Calculations with PBE, run in GPAW, were set up to find the strain along [0001] under uniaxial stress at which the density of In2SbAs (P3m1) reached 5.361 g/cm³, give or take 0.009 g/cm³. Only a fixed set of settings was available for the simulations: -3, -1.5, 0, +1.5 and +3 %.

A first calculation at -1.5 % yielded 5.459 g/cm³. The value so far was too high. Since stretching a crystal usually lowers its density, the next run used 0 %, which gave 5.412 g/cm³. The last two runs, joined by a straight line, pointed to roughly +1.6 %. At +1.5 %, the closest setting on offer, the result was 5.365 g/cm³. That was close enough to 5.361 g/cm³, and the search ended after three runs.